Finding the biaxial strain in the (10-10) plane for a set mean nearest-neighbour distance in GaIn3N4 (P3m1)

Here, vdW-DF-cx calculations in SIESTA 5.4.2 locate the biaxial strain in the (10-10) plane that gives GaIn3N4 (P3m1) a mean nearest-neighbour distance of 2.0935 Å to within 0.0010 Å. Runs are possible at 0, +1.2, +2.4 and +3.6 % only.

The search begins at +1.2 %, which yields 2.0999 Å. The current value is too high. It is known that stretching a crystal usually moves its atoms apart. This points the search to 0 %, and the run there gives 2.0934 Å. With this result inside the tolerance, the search concludes after two runs. An interpolation between the runs puts the exact value of 2.0935 Å near +0.02 %.